Finding the share of In replaced by Al at which GaIn5Se6 (single layer) reaches a target lattice parameter a

This section determines which share of In replaced by Al brings the lattice parameter a of GaIn5Se6 (single layer) to 3.76 Å within 0.01 Å, using r2SCAN in VASP. Calculations are available only at 0, 40, 60, 80 and 100 %.

The first run, at 0 %, gives 3.99 Å. A value that is too high at the extreme setting of the range leaves only one direction open. The search continued with 60 % and obtained 3.83 Å. A straight line through the previous two results crosses the target at about 86 %. Taking the nearest available setting, 80 %, yields 3.80 Å. The direction was right, but the step fell short, so the search proceeds to 100 %. The result is 3.76 Å. The value falls within the tolerance, which ends the search after four runs.